**Reaching a chosen density in Ta2NbRu3 (P4/mmm) by adjusting the pressure**

This work finds, by PET-OMAD-S calculations with UPET 0.3.1, the pressure for which the density of Ta2NbRu3 (P4/mmm) equals 14.509 g/cm³ to within 0.050 g/cm³. We considered exclusively the values 0, 5, 10 and 20 GPa.

Starting from 0 GPa, the result is 13.479 g/cm³.

At this stage the result is too low. It is known that pressure raises the density. The search therefore moves to 10 GPa, which yields 14.036 g/cm³.

From a straight line through the two latest results, the target lies near 18.5 GPa. We use 20 GPa, the closest setting, and obtain 14.511 g/cm³.

This value is within the tolerance, and the search stops here after three runs.